This section describes a search for the pressure that brings the change in volume per atom of InCu2Ag (F-43m) to -3.12 %, with a tolerance of 0.20 %. All runs use r2SCAN+SOC in the unnamed code. Only the settings 2, 4, 6 and 8 GPa are available for runs.

A first calculation at 6 GPa yields -4.51 %. The result is too low, and one run does not show which way the setting should be changed. A second run is therefore made at 2 GPa, giving -1.65 %.

A linear estimate places the target at about 4.1 GPa. Since 4 GPa is the nearest setting available, the next run is made there, with a result of -3.15 %. The search therefore ends, the target of -3.12 % having been reached within the tolerance after three runs.

The table below lists each run described above, in the order of execution.

<table>
<tr><th>pressure (GPa)</th><th>change in volume (%)</th></tr>
<tr><td>6</td><td>-4.51</td></tr>
<tr><td>2</td><td>-1.65</td></tr>
<tr><td>4</td><td>-3.15</td></tr>
</table>